Search among crystals that contain niobium for a target minimum direct gap

The target is a minimum direct gap of 2.04 eV, within 0.07 eV. The candidates are 10 crystals that contain niobium. Each run uses LDA in VASP on one candidate. The structures used here come from an earlier relaxation with PBE+D3(BJ). The candidates and their known mean atomic mass are listed below.

```
candidate         mean atomic mass (u)
NbS2Cl2 (C2/m)                   45.59
NbReSe2S2 (Cm)                   83.53
Li2NbPS6 (R3)                    33.01
NbBiI8 (C2/m)                   131.71
NaNbCl6 (P2_1/c)                 41.07
NbBiBr8 (C2/m)                   94.11
NbReWS6 (Cm)                     72.81
NbCl5 (P2_1/c)                   45.03
Nb2Mo2O11 (R-3m)                 36.91
NbSe2Br2 (P-1)                   82.13
```

Among crystals that contain niobium, a higher mean atomic mass mostly goes with a smaller minimum direct gap. The search uses this to pick candidates. The first candidate is NaNbCl6. Its minimum direct gap comes out as 2.13 eV. This result is too high. A crystal with a higher mean atomic mass is therefore next. This is NbS2Cl2, with a mean atomic mass of 45.59 u. It gives 1.26 eV. This result is too low. A crystal with a lower mean atomic mass is therefore next. This is NbCl5, with a mean atomic mass of 45.03 u. It gives 2.05 eV. The tolerance is met. The search ends after three runs.